## A crystal of required formation energy, sought among crystals of space group I-42m

Among 11 crystals of space group I-42m, one is sought whose formation energy lies within 0.10 eV/atom of -3.07 eV/atom. The formation energy is obtained candidate by candidate from PBE calculations in VASP.

The table below lists the mean nearest-neighbour distance for each candidate, taken from earlier calculations.

| candidate | mean nearest-neighbour distance (Å) |
|---|---|
| Li3PTe4 | 2.606 |
| Zn2InCuSe4 | 2.479 |
| TiCu4S4 | 2.323 |
| LaTiAl2O6 | 1.987 |
| MnCu2SnSe4 | 2.474 |
| NaMn2InTe4 | 2.780 |
| Zr3GeO8 | 1.962 |
| MnCu2SnS4 | 2.350 |
| NaMn2InS4 | 2.451 |
| InTl2SbS4 | 2.689 |
| Zn4TeSe2S | 2.440 |

In earlier results for crystals of space group I-42m, those with a larger mean nearest-neighbour distance have mostly shown a higher formation energy. The search makes use of this.

The first candidate is TiCu4S4, with a formation energy of -0.62 eV/atom. The result exceeds the target. The next candidate is therefore Zr3GeO8, whose mean nearest-neighbour distance is smaller at 1.962 Å, and it yields -3.00 eV/atom. That result is within the tolerance, and this crystal is therefore the one sought.